**Finding the biaxial strain in the (0001) plane at which AlGaIn2O6 (P-6m2) reaches a target minimum direct gap**

At what biaxial strain in the (0001) plane does AlGaIn2O6 (P-6m2) reach a minimum direct gap of 2.224 eV, within 0.010 eV? Calculations with MS2 in GPAW 26.7.0 can answer that, as follows. The atomic positions and cell shapes were taken from a prior PBE relaxation. Of all the settings one might want, only -4.5, -3, -1.5 and 0 % can actually be computed.

The first run, at 0 %, gives 2.100 eV.

The first run used a setting at one end of the range, and its value came out too low. That leaves only the settings on one side, so the next run uses -3 %. It gives 2.350 eV.

Drawing a straight line through the last two points puts the target near -1.5 %. I used -1.5 %, the closest available setting, and got 2.219 eV.

So -1.5 % does the job, giving 2.219 eV. That took three runs altogether.